Question: at which pressure does the density of Re (hcp) reach 20.966 g/cm³, within 0.030 g/cm³? Answered by calculations with optB88-vdW in Quantum ESPRESSO. Only the settings 0, 2.5, 5 and 10 GPa are available for calculation.

Run 1 (10 GPa): 21.228 g/cm³. It is known that pressure raises the density. With the value too high, the search moves to 2.5 GPa, which gives 20.824 g/cm³. A straight line through the last two runs reaches the target at about 5.1 GPa. The nearest available setting is 5 GPa, which gives 20.961 g/cm³. This is close enough to the target, and the search ends here after three runs.

All runs described above are listed below in the order in which they were made.

| pressure (GPa) | density (g/cm³) |
|---|---|
| 10 | 21.228 |
| 2.5 | 20.824 |
| 5 | 20.961 |